We search 9 films that contain selenium for an electron affinity of 3.8 eV, within 0.1 eV. Each candidate needs its own calculation. These use r2SCAN in VASP. These calculations start from structures relaxed with PBE.

Previous calculations provide the band gap for all candidates. They are listed in the following table.

```
candidate         crystal structure                     film  band gap (eV)
Pd2TeSe3(100)                  P2_1                   12.1 Å            0.6
Be3Se2S(11-20)                    –   11 Å, S at the surface            3.6
Cd3Se2S(100)                   Imm2                    8.6 Å            1.8
Mg2SeS(11-20)                   R3m                    6.2 Å            3.3
Zr3Se2O4(100)                     –   7 Å, Se at the surface            0.5
NaCrSe2(11-20)                 R-3m                    7.6 Å            0.4
BeSe(11-20)                       –  11 Å, Se at the surface            3.6
Zn2Hg3Te4Se(010)                 Cm                    9.0 Å            1.2
SnPb2SeS2(11-20)               P3m1                    8.5 Å            1.3
```

Earlier results for films that contain selenium show a trend. Those with a larger band gap mostly have a smaller electron affinity. We use this to choose the next candidate.

1. First comes BeSe(11-20). The calculated electron affinity is 2.8 eV.
2. This is too low. So we pick a crystal with a smaller band gap: Cd3Se2S(100), with 1.8 eV. It gives 4.3 eV.
3. This is too high. So we pick a crystal with a larger band gap: Mg2SeS(11-20), with 3.3 eV. It gives 2.9 eV.

Look at the range of band gap that the search points to. It runs from 1.8 eV to 3.3 eV. This range follows from the results so far and from the rule that guided the search. None of the remaining candidates lies in it. Of all crystals tried in the three runs, Cd3Se2S(100) came nearest, at 4.3 eV. So the search ends without finding the wanted crystal.